Search among germanium-doped crystals for a given substitution energy

We seek, among 12 germanium-doped crystals, one whose substitution energy is 3.25 eV within 0.20 eV, calculating the substitution energy of one candidate at a time with r2SCAN in VASP 6.6.1. For each candidate, the change in volume per atom is already available from earlier calculations:

| candidate | crystal structure | defect | change in volume (%) |
|---|---|---|---|
| In3As2P | Pmm2 | Ge-doped, cell of 24 atoms | 0.992 |
| Sc3AlN4 | Cmmm | Ge-doped, cell of 32 atoms | 5.190 |
| Al3AsPN | Imm2 | Ge-doped, cell of 30 atoms | 0.223 |
| AlBSb2 | R3m | Ge-doped, cell of 28 atoms | 3.544 |
| PdSbS | P2_13 | Ge-doped, cell of 24 atoms | -1.737 |
| ScAl2InN4 | I-4 | Ge-doped, cell of 32 atoms | -1.147 |
| HfC | rock salt | Ge-doped, cell of 32 atoms | 3.317 |
| ZrCuSiAs | P4/nmm | Ge-doped, cell of 32 atoms | -0.274 |
| AlN | zinc blende | Ge-doped, cell of 54 atoms | 0.141 |
| SrBi2O6 | P-31m | Ge-doped, cell of 27 atoms | -3.405 |
| GaAl3N4 | Cm | Ge-doped, cell of 32 atoms | 1.220 |
| ScTaSi2O8 | I-4m2 | Ge-doped, cell of 36 atoms | 1.429 |

In earlier results for germanium-doped crystals, the substitution energy is mostly higher where the change in volume per atom is larger. This is used to select among the candidates. Starting with Ge-doped Sc3AlN4, the substitution energy comes out as 8.03 eV. Too high. Next candidate, smaller in change in volume per atom: Ge-doped In3As2P (0.992 %), with 1.45 eV. The last two results, joined by a straight line, place the target near a change in volume per atom of 2.140 %. Ge-doped ScTaSi2O8, with 1.429 %, comes nearest and gives 4.01 eV. Since the last result is too high, the next candidate has a smaller change in volume per atom: Ge-doped GaAl3N4, at 1.220 %, giving 3.35 eV. The target is 3.25 eV, and this crystal meets it. Total: four runs.